# Setting biaxial strain in the (001) plane so that ZrHf2TiSi4 (Pm) has the wanted density

Which biaxial strain in the (001) plane gives ZrHf2TiSi4 (Pm) a density of 7.33 g/cm³, within 0.02 g/cm³? Each run is a PET-MAD-S 1.6 calculation in UPET. Only the settings 0, +1.5, +3 and +4.5 % are open for runs.

The first run, at 0 %, gives 7.59 g/cm³. The last result is too high, and stretching a crystal usually lowers its density. The next run therefore uses +3 % and gives 7.33 g/cm³. That lies close enough to the target of 7.33 g/cm³, and the search stops here after two runs.